At which biaxial strain in the (100) plane does WMo (Cmme) have a mean nearest-neighbour distance of 2.7278 Å, within 0.0020 Å? This is determined with PBEsol calculations in VASP. Only the following settings are available for runs: 0, +1, +2 and +3 %.

The first run, at 0 %, gives 2.7172 Å. The value is too low. Since stretching a crystal usually moves its atoms apart, the next run uses +2 %, which gives 2.7423 Å.

A linear estimate from the last two runs puts the target at about +0.8 %. The run at +1 %, the closest setting, gives 2.7290 Å. This is close enough to 2.7278 Å. The search is complete.